Among 14 crystals that contain arsenic, one with a band gap of 1.89 eV, within 0.04 eV, is sought. Candidates are calculated one at a time with G0W0@PBEsol in VASP. The crystal structures were relaxed beforehand with PBEsol.

The mean atomic mass of each candidate is already known:

| candidate | mean atomic mass (u) |
|---|---|
| Al2In3SbAs4 (Cm) | 82.0 |
| Ga4AsP3 (Amm2) | 55.8 |
| Ga2AsBr (Pmn2_1) | 73.6 |
| Al4SbAs2P (R3m) | 51.3 |
| AlGa2InAs4 (Pm) | 72.6 |
| KZnAs (P-6m2) | 59.8 |
| Al2AsP (Pm) | 40.0 |
| BaMg2As2 (P-3m1) | 67.2 |
| Al4As3P (P-43m) | 45.5 |
| Al2GaSb2As (I-4m2) | 73.7 |
| Al4GaAs2P3 (P1) | 42.0 |
| GaAl3As4 (P-43m) | 56.3 |
| Al2InSbAs2 (Imm2) | 73.4 |
| K2AuAs (Cmcm) | 87.5 |

Earlier results for crystals that contain arsenic show that those with a higher mean atomic mass mostly have a smaller band gap, and this guides the choice.

The first calculation, for BaMg2As2, gives 1.65 eV. That lies below the target. Choosing a lower mean atomic mass leads to KZnAs, at 59.8 u, which gives 0.98 eV. KZnAs goes the wrong way, which shows that mean atomic mass is not all that matters. The search continues from here. Since the value is too low, Al2AsP follows, with its lower mean atomic mass of 40.0 u. The result is 1.90 eV. This crystal is the one that was looked for, so the search ends here.